The task is to find, among 11 crystals that contain germanium, one with a minimum direct gap of 0.817 eV, to within 0.040 eV. Each candidate is calculated separately with LDA in GPAW. All structures were first relaxed with rev-vdW-DF2. Only then were the listed properties calculated, with a different method.

Each candidate's mean atomic mass is known from the start and appears in the following table.

```
candidate    structure  mean atomic mass (u)
GeSb2Te3Se          Pm                   111
Zn2Ge3Pb3O8       P4mm                    69
GeSnO2          P4/nmm                    56
MgGeO2              Cm                    32
GeSnTe2         P2_1/m                   112
In2GeBi2S7       P-3m1                    79
Y2Ge2Te5         P-3m1                   107
MgCdGe2O4         P4mm                    43
GeSnSeS         Pmc2_1                    76
GeSiC2           P-3m1                    31
YGe2SbSe5         P3m1                    83
```

Earlier data on crystals that contain germanium show a tendency that helps here. Those with a higher mean atomic mass mostly have a smaller minimum direct gap, and the next candidate is chosen accordingly.

The first candidate is GeSb2Te3Se, with a minimum direct gap of 0.320 eV. The result falls short, and the next choice is In2GeBi2S7, whose mean atomic mass of 79 u is lower. It yields 0.804 eV. This crystal meets the target of 0.817 eV, and the search stops after two runs.